The question considered is which biaxial strain in the (001) plane brings the net spin moment per atom of Mn3Co3Pt2 (P4mm) to 1.997 μB, with a tolerance of 0.005 μB. It is answered by LDA calculations in SIESTA. Prior to these calculations, all structures had been relaxed using PBE. Calculations are available only at the following settings: -2, -1, 0, +1 and +2 %.

A first calculation at +1 % gives 2.011 μB. This is above the target. Since one run does not show which direction to take, a second run is made at +2 %, giving 2.019 μB. A linear estimate from the last two results places the target near −0.8 %. The closest setting, −1 %, gives 1.967 μB. The results at −1 % and +1 % bracket the target. A run at the intermediate setting 0 % gives 1.999 μB. The search therefore ends, having required four runs in total.